**The band gap of Sr2ZrTiO6 (I4/m) as a function of the pressure**

This part of the report searches for the pressure that gives Sr2ZrTiO6 (I4/m) a band gap of 2.67 eV, within 0.01 eV, based on calculations with PBE in CP2K. Only the settings 0, 1.5, 3 and 6 GPa were available for the runs.

I started with a run at 0 GPa, which gives 2.53 eV. A value below the target was obtained in the first run, which used a setting at one end of the range. The search is therefore continued on the one remaining side, with 3 GPa. The result is 2.60 eV. A straight line through the last two runs reaches the target at about 6.0 GPa, so the next run was made at the nearest available setting, 6 GPa, which gives 2.67 eV. This is close enough to the target of 2.67 eV, so the search ended after three runs.